The target is a Young's modulus of 95.8 GPa, within 10.0 GPa. The candidates are 12 crystals of three elements. Each is calculated in turn with PET-OMAD-S in UPET 0.3.1. The mean nearest-neighbour distances below are taken from earlier calculations, one per candidate.

| candidate | structure | mean nearest-neighbour distance (Å) |
|---|---|---|
| Mo6SbTe8 | R-3 | 2.73 |
| ZnCd2S3 | P3m1 | 2.42 |
| Na2Zn3Te4 | P-43m | 2.77 |
| TiAl2Ru3 | P4/mmm | 2.59 |
| Cd8Te7S | Pmmm | 2.90 |
| LiCd2Ru | Heusler | 2.76 |
| Ga7AsN6 | R3m | 1.97 |
| ReMoO6 | P4mm | 1.86 |
| Hf4CN3 | Pm-3m | 2.26 |
| ZrTaV4 | I2_12_12_1 | 2.62 |
| Li2ZrF6 | P-31m | 2.02 |
| AgPtIr3 | R3m | 2.70 |

Among crystals of three elements, a larger mean nearest-neighbour distance mostly goes with a lower Young's modulus. Earlier results show this. We use it to pick the next candidate.

Hf4CN3 is calculated first. Its Young's modulus is 419.0 GPa. The result lies above the target. So we move to a larger mean nearest-neighbour distance. Cd8Te7S, with 2.90 Å, gives 59.1 GPa. Draw a straight line through the last two points. It meets the target near a mean nearest-neighbour distance of 2.83 Å. Na2Zn3Te4 is closest, at 2.77 Å, and yields 19.6 GPa. Na2Zn3Te4 did not behave as expected. Its value moved away from the target. The mean nearest-neighbour distance alone does not decide the result. We continue. Being below the target, this points to a smaller mean nearest-neighbour distance, so we try TiAl2Ru3 at 2.59 Å. It yields 260.1 GPa. The last two results define a straight line. It reaches the target at a mean nearest-neighbour distance of roughly 2.71 Å. The nearest candidate left is AgPtIr3, at 2.70 Å, which gives 319.8 GPa. The value for AgPtIr3 moved further from the target. The tendency with mean nearest-neighbour distance does not hold here. The search proceeds. Since the result is too high, the next choice is LiCd2Ru, with a larger mean nearest-neighbour distance of 2.76 Å. The calculation gives 94.1 GPa. This matches the target of 95.8 GPa. The crystal sought is found after six runs.